**Mean nearest-neighbour distance of Hf3Nb3C5 (Cm) as a function of biaxial strain in the (100) plane**

Which biaxial strain in the (100) plane gives Hf3Nb3C5 (Cm) a mean nearest-neighbour distance of 2.1677 Å, within 0.0005 Å? Runs with MACE-MPA-0 in MACE 0.3.16 settle it. Calculations can be done at -3, -2, -1 and 0 % and at no other setting.

The first run, at −1 %, gives 2.1746 Å. The value so far is too high. Since stretching a crystal usually moves its atoms apart, the next setting is −2 %. It gives 2.1711 Å. By a straight line through the last two points, the target lies at about −3.0 %. −3 % is the nearest setting and gives 2.1680 Å. Close enough to the target. Search finished after three runs.